Using r2SCAN+D3(BJ) in the unnamed code, we calculate the minimum direct gap of 10 crystals that contain silicon one by one until we find a value within 0.20 eV of 4.47 eV. We already have the mean atomic mass for all candidates, as listed here.

```json
[
  {"candidate": "SiO2 (P6_322)", "mean atomic mass (u)": 20.03},
  {"candidate": "SiSeS (P2/m)", "mean atomic mass (u)": 46.37},
  {"candidate": "SiGeO4 (P-6m2)", "mean atomic mass (u)": 27.45},
  {"candidate": "SiGeS4 (I4_1/a)", "mean atomic mass (u)": 38.16},
  {"candidate": "Si2GeO6 (C222)", "mean atomic mass (u)": 24.98},
  {"candidate": "SiBiTe3 (R-3)", "mean atomic mass (u)": 123.97},
  {"candidate": "SiGeSn2O8 (P2/m)", "mean atomic mass (u)": 38.84},
  {"candidate": "Zn2SiGeP4 (I-4)", "mean atomic mass (u)": 44.42},
  {"candidate": "MgSi2SnO7 (C2)", "mean atomic mass (u)": 28.29},
  {"candidate": "SiSe2 (I-42d)", "mean atomic mass (u)": 62.01}
]
```

We rely on a trend seen earlier for crystals that contain silicon: where the mean atomic mass is higher, the minimum direct gap is mostly smaller. This helps decide which candidate comes next. The first candidate is SiBiTe3, and its minimum direct gap comes out at 1.05 eV. The result falls short, so we pick SiSe2, with a lower mean atomic mass of 62.01 u. Its result is 2.86 eV. Too low. We move to a crystal with a lower mean atomic mass, namely SiGeS4 (38.16 u), which gives 1.75 eV. SiGeS4 went the wrong way, contrary to the rule of thumb. Clearly the mean atomic mass does not decide everything here, and we carry on. To bring the value up toward the target, we try a lower mean atomic mass. Si2GeO6, at 24.98 u, gives 5.50 eV. According to a straight line through the two most recent results, the target corresponds to a mean atomic mass of about 28.60 u. The candidate closest to this value is MgSi2SnO7, with 28.29 u, and it produces 4.45 eV. This crystal falls within the tolerance of the target, so the search ends with it.